### Crystals of space group R3m screened by mean nearest-neighbour distance

Of 15 crystals of space group R3m, one with a mean nearest-neighbour distance of 2.13 Å, within 0.03 Å, is sought. Each candidate is calculated in turn with PBE in GPAW.

The mean atomic mass of each candidate is already known:

| candidate | mean atomic mass (u) |
|---|---|
| CuSbSe2 | 85.81 |
| ZrHfC | 93.91 |
| MgCd4Se5 | 86.88 |
| TiGe2N4 | 35.59 |
| AlInBi2 | 139.94 |
| Pd5SnPb | 122.57 |
| LiGaS2 | 35.20 |
| GePbC2 | 75.96 |
| Al3In2Bi5 | 135.55 |
| Sn4Te3S5 | 84.83 |
| Na2Li2SeS | 28.48 |
| Al4SiC2 | 22.86 |
| NbSiC2 | 36.25 |
| Si2GeC | 35.20 |
| AlCuS2 | 38.66 |

Trend for crystals of space group R3m from earlier results: higher mean atomic mass, mostly larger mean nearest-neighbour distance. The candidates are chosen accordingly.

First candidate: Al3In2Bi5, with a mean nearest-neighbour distance of 2.82 Å. The result exceeds the target. Next: AlCuS2, whose mean atomic mass is lower (38.66 u). Result: 2.25 Å. Too high, so a crystal with a lower mean atomic mass is next: Al4SiC2, with mean atomic mass 22.86 u. It gives 2.14 Å. The result matches the target 2.13 Å, so this is the crystal looked for. The search stops after three runs.